Finding a chosen Debye temperature among crystals of space group Pmm2 that contain molybdenum

Target: a Debye temperature of 359 K, within 9 K, for one of 10 crystals of space group Pmm2 that contain molybdenum. Calculations are done one at a time with PET-OMat-S in UPET 0.3.1.

The table below gives the volume per atom of the candidates as found in earlier calculations.

| candidate | volume per atom (Å³) |
|---|---|
| Ni6MoSn | 12.3 |
| TaVMo2P4 | 14.6 |
| TaMoN2 | 10.6 |
| TiMoSi2 | 14.6 |
| TaAgIrMo | 16.1 |
| PtIrWMo | 15.2 |
| TaNbMo2P4 | 15.3 |
| TaMoCN | 10.7 |
| CuIrMo2 | 14.5 |
| Ti2VMoSi4 | 14.5 |

Guide for the choice: in earlier results for crystals of space group Pmm2 that contain molybdenum, a larger volume per atom mostly comes with a lower Debye temperature.

Beginning with TaMoN2 gives 598 K. Since the value is too high, a crystal with a larger volume per atom is chosen next. This is CuIrMo2, with 14.5 Å³, and it gives 362 K. Close enough to 359 K, so this crystal is the answer. Stopped after two runs.